Matching a chosen band gap within crystals that contain oxygen

The search covers 9 crystals that contain oxygen, looking for a band gap of 3.814 eV give or take 0.200 eV. Each candidate is calculated in turn, with PBE+D3(BJ) in GPAW 26.7.0. Geometries come from an earlier relaxation with PBEsol.

The table lists the mean atomic mass of each candidate, which is already known.

| candidate | mean atomic mass (u) |
|---|---|
| GaInO3 (R-3) | 47 |
| KBe2BO3F2 (R32) | 17 |
| SrCa3O4 (C2/m) | 34 |
| MgZnO2 (R-3m) | 30 |
| Lu2Si2O7 (C2/m) | 47 |
| Cd4SiSnO8 (F-43m) | 52 |
| MgZn4O5 (P3m1) | 37 |
| AlGaO3 (R-3) | 29 |
| LiBe2BO3F2 (R32) | 14 |

Earlier results suggest a rule for crystals that contain oxygen. Those with a higher mean atomic mass mostly show a smaller band gap, and the next candidate is picked accordingly. The first candidate is Cd4SiSnO8, with a band gap of 0.638 eV. That is too low, so next comes a crystal with a lower mean atomic mass: MgZnO2, at 30 u. It gives 2.671 eV. Joining the last two points with a straight line gives a mean atomic mass near 18 u. KBe2BO3F2, with 17 u, is nearest among the rest and gives 6.289 eV. Linear estimate from the last two results: a mean atomic mass of about 26 u. The closest remaining candidate is AlGaO3, at 29 u. It gives 4.123 eV. The search has come to an end with no match for 3.814 eV. Judging by the results and the rule behind the search, the mean atomic mass ought to be between 29 u and 30 u. None of the untried candidates sits in that band. Of those tried, AlGaO3 was nearest, with 4.123 eV.